# Finding a crystal with a chosen effective electron mass among crystals of space group R3m that contain oxygen

Among 9 crystals of space group R3m that contain oxygen, the aim is to find one whose effective electron mass is 0.550 mₑ, within 0.030 mₑ. Each candidate is calculated in turn with PBEsol using CP2K 2026.2.

Earlier calculations give the minimum direct gap of each candidate, as listed below.

```
candidate  minimum direct gap (eV)
RbBrO3                       3.482
CsBrO3                       3.721
SrTiO3                       2.441
YInSeO                       1.937
ZrHfPb2O6                    2.899
BaSrTi2O6                    2.112
CdAl2O4                      2.430
ZnAlInO4                     1.724
HfTiPb2O6                    2.522
```

Earlier results for crystals of space group R3m that contain oxygen show that those with a larger minimum direct gap mostly have a larger effective electron mass. This guides the choice of the next candidate. First, SrTiO3 is calculated. Its effective electron mass is 0.651 mₑ. To bring the value down, a crystal with a smaller minimum direct gap is chosen: BaSrTi2O6, at 2.112 eV. It gives 0.807 mₑ. With BaSrTi2O6, the value moved the wrong way despite the rule of thumb, showing that the minimum direct gap alone does not decide the outcome. The search continues from here. Since the value is too high, the search turns to a smaller minimum direct gap, choosing ZnAlInO4 (1.724 eV). It gives 0.246 mₑ. On a straight line through the two latest results, the target corresponds to a minimum direct gap near 1.934 eV. Next is YInSeO, the closest of those left at 1.937 eV. It gives 0.543 mₑ. With this result the target is met, and the search among the crystals is complete.